Identification of a crystal with a target formation energy among crystals of space group C2/m

Which of the 12 crystals of space group C2/m has a formation energy of -1.4817 eV/atom? A result within 0.1000 eV/atom is accepted, and the formation energy is obtained for each candidate separately from PBE calculations in Quantum ESPRESSO. Below, each candidate is listed together with its known mean atomic mass.

| candidate | mean atomic mass (u) |
|---|---|
| Ge6Te3Se2S | 84.0 |
| Hf3SnO8 | 65.2 |
| Li3Co2SbO6 | 29.7 |
| NiCu6 | 62.9 |
| Ir3RuSi8 | 75.2 |
| NaSc2AuO4 | 46.7 |
| YAl3O6 | 26.6 |
| Ga2O3 | 37.5 |
| Zr2NbN3 | 52.9 |
| PdPt | 150.8 |
| CsLaNi4As4 | 80.6 |
| LaScCu2O4 | 46.9 |

For crystals of space group C2/m, earlier results indicate that the formation energy is mostly higher where the mean atomic mass is higher. This trend is used in choosing the next candidate.

The first candidate chosen is Ir3RuSi8. Its formation energy is calculated as -0.4264 eV/atom. This is too high, so a crystal with a lower mean atomic mass is taken next: NaSc2AuO4, whose mean atomic mass is 46.7 u. It gives -2.4887 eV/atom. If the last two results are joined by a straight line, the target corresponds to a mean atomic mass of roughly 60.6 u. Among those not yet calculated, NiCu6 (62.9 u) is nearest, and the result is 0.0069 eV/atom. A straight-line estimate gives a mean atomic mass of approximately 53.2 u for the target. Of the candidates left, Zr2NbN3 lies nearest, at 52.9 u, and a value of -1.5117 eV/atom is found. Since the target of -1.4817 eV/atom is met within the tolerance, this crystal is taken as the answer.